### The volume per atom of WSnTe3Se (P3m1) as a function of pressure

At which pressure does the volume per atom of WSnTe3Se (P3m1) reach 24.826 Å³, within 0.090 Å³? I answer this question with calculations using LDA in SIESTA 5.4.2. Calculations are available only at the following settings: 0, 1, 2 and 3 GPa.

The first run, at 0 GPa, gives 26.104 Å³. The search has so far produced a value that is too high. As pressure lowers the volume per atom, the setting to try next is 2 GPa. Its result is 25.025 Å³. I continued in the same direction, to 3 GPa, since the previous step had not gone far enough. The result there is 24.597 Å³. No setting meets the tolerance. The target of 24.826 Å³ lies between the results for 2 GPa and 3 GPa, two neighbouring settings, but neither comes close enough. The nearer of the two is 2 GPa, with 25.025 Å³, and a straight line between the two results reaches the target at about 2.5 GPa.